We look for a crystal among 12 crystals that contain bismuth whose formation energy is −2.25 eV/atom, within 0.10 eV/atom. The formation energy is calculated with LAK, using VASP 6.6.1, for one candidate after the other.

We start from the mean nearest-neighbour distance of each candidate, which earlier calculations have already provided:

| candidate | structure | mean nearest-neighbour distance (Å) |
|---|---|---|
| BiVO4 | I4_1/amd | 1.85 |
| Bi4TeSO4 | Cmmm | 2.56 |
| SrBi2O6 | P-31m | 2.18 |
| SrBiAsO6 | P312 | 1.97 |
| ScBiO3 | P3m1 | 2.25 |
| InBiN2 | P4/mmm | 2.48 |
| Sr2TaBiO6 | R-3 | 2.14 |
| SrTiBi2O6 | R32 | 2.08 |
| KBiO3 | cubic perovskite | 2.29 |
| La2AlBiO6 | P4/mmm | 2.14 |
| Ru4BiP | P4mm | 2.41 |
| Ba2BiSbO6 | C2/m | 2.19 |

We can narrow the search with a trend seen in earlier results for crystals that contain bismuth: those with a larger mean nearest-neighbour distance mostly also have a higher formation energy.

The first candidate is SrBi2O6, with a formation energy of −1.51 eV/atom.

That is too high. Moving to a smaller mean nearest-neighbour distance, we take SrTiBi2O6, whose mean nearest-neighbour distance is 2.08 Å. Its result is −2.10 eV/atom.

The linear estimate from the last two results is a mean nearest-neighbour distance of about 2.05 Å. The closest remaining candidate is SrBiAsO6, with 1.97 Å, and it yields −1.73 eV/atom.

The result for SrBiAsO6 went the wrong way, despite the rule of thumb. The mean nearest-neighbour distance alone does not settle the question, so we keep searching. Since the result is above the target, we look for a smaller mean nearest-neighbour distance. BiVO4, at 1.85 Å, gives −2.21 eV/atom.

With a result this close to −2.25 eV/atom, this crystal is the answer, found after four runs.